A hunt through crystals of space group C2/m for a given band gap

There are 8 crystals of space group C2/m to choose from. We want one with a band gap of 1.388 eV, give or take 0.060 eV. Each candidate is calculated in turn with r2SCAN in the unnamed plane-wave code.

For each candidate, the formation energy comes from earlier calculations. They are listed here.

| candidate | formation energy (eV/atom) |
|---|---|
| Ce3HfO8 | -3.6825 |
| AlGa2Ag3O6 | -1.6729 |
| SrCaZn4P4 | -0.8349 |
| VAg4 | 0.1848 |
| TlCu7O4 | -0.5034 |
| CoNi2B3 | -0.2593 |
| TiMoSi4 | -0.4128 |
| VW3Si6Ge2 | -0.2125 |

Earlier results give a useful hint, at least for crystals of space group C2/m. The formation energies and band gaps mostly move in opposite directions. So a candidate with a higher formation energy likely has a smaller band gap.

SrCaZn4P4 comes first. It gives 1.102 eV. That is too low. So the next crystal should have a lower formation energy. We pick AlGa2Ag3O6, with -1.6729 eV/atom. It gives 1.393 eV. This crystal is the one that was sought, and the search stops.